The question in this part is which of 10 crystals of space group R3m has a Young's modulus of 86 GPa, within 7 GPa, where the Young's modulus is calculated for one candidate at a time with MACE-MPA-0 in MACE. From earlier calculations, the mean nearest-neighbour distance is available for every candidate, as shown in the following table.

```
candidate   mean nearest-neighbour distance (Å)
Al2CO                                      1.94
Ti2NbVN4                                   2.11
HfWSnC                                     2.37
AlGa4As5                                   2.48
BiSb6As                                    2.87
AlGaIn5N7                                  2.07
GaIn3Sb4                                   2.80
Ge5Sn4Pb                                   2.63
Y2Pt2SbAs                                  2.79
TaNb2Co8Mo                                 2.48
```

Among crystals of space group R3m, previous results suggest that when the mean nearest-neighbour distance is larger, the Young's modulus is mostly lower, so this relation was used to select candidates. The first candidate is Al2CO, whose Young's modulus comes out as 203 GPa. This is too high, so the next candidate should have a larger mean nearest-neighbour distance: HfWSnC, with a mean nearest-neighbour distance of 2.37 Å, which gives 167 GPa. The result is too high, which points to a larger mean nearest-neighbour distance. The next candidate is therefore Ge5Sn4Pb, with a mean nearest-neighbour distance of 2.63 Å, and it gives 40 GPa. This is too low, so the next candidate should have a smaller mean nearest-neighbour distance: AlGa4As5, with a mean nearest-neighbour distance of 2.48 Å, which gives 87 GPa. This meets the target of 86 GPa within the tolerance, so the search ends with this crystal after four runs.